Task: find which of 12 crystals that contain oxygen has a band gap of 2.99 eV, within 0.10 eV. The band gap is calculated for one candidate at a time with revPBE in GPAW 26.7.0.

The following formation energies come from earlier calculations on the candidates.

| candidate | structure | formation energy (eV/atom) |
|---|---|---|
| Ga2O3 | C2/m | -1.65 |
| AgAuO | P4/mmm | 0.29 |
| LuAlGa2O6 | R3 | -2.30 |
| PbTiO3 | cubic perovskite | -2.10 |
| MgO | zinc blende | -2.45 |
| SiO2 | rutile | -2.32 |
| Ba2LaPO6 | Fm-3m | -2.47 |
| AlGa2InO6 | R3 | -1.84 |
| BaHfAl2O6 | P4/mmm | -2.59 |
| TiGeO4 | P-4m2 | -1.96 |
| Ti2GeO6 | C222 | -2.42 |
| CaHfAl2O6 | P4/mmm | -2.66 |

In earlier results on crystals that contain oxygen, formation energies and band gaps mostly move in opposite directions, a higher formation energy going with a smaller band gap. The search relies on this. Ga2O3 comes first and gives 1.62 eV. Too low. A candidate with a lower formation energy is next, Ba2LaPO6 (-2.47 eV/atom), which gives 4.28 eV. The linear estimate from the last two results is a formation energy of about -2.07 eV/atom. The closest candidate left is PbTiO3, at -2.10 eV/atom, which gives 1.68 eV. A straight line through the last two results puts the target at a formation energy of about -2.29 eV/atom. Of the remaining candidates, LuAlGa2O6 comes nearest (-2.30 eV/atom) and gives 3.04 eV. With this crystal the target 2.99 eV is met, and the search ends after four runs.